Search for the pressure that brings the electron mean free path at 300 K of Al2Cu (I4/mcm) to 16.9 nm, within 0.1 nm, using PBEsol calculations in the unnamed code. Calculations are limited to the settings 0, 2.5, 5 and 7.5 GPa.

The first calculation, at 0 GPa, comes out at 16.1 nm.

A value below the target at the end of the range leaves only one direction open. The run with 5 GPa comes next and gives 17.7 nm.

Drawing a straight line through the last two points puts the target near 2.5 GPa. The closest setting on offer is 2.5 GPa. Result: 16.9 nm.

That meets the target of 16.9 nm within tolerance. No further runs needed.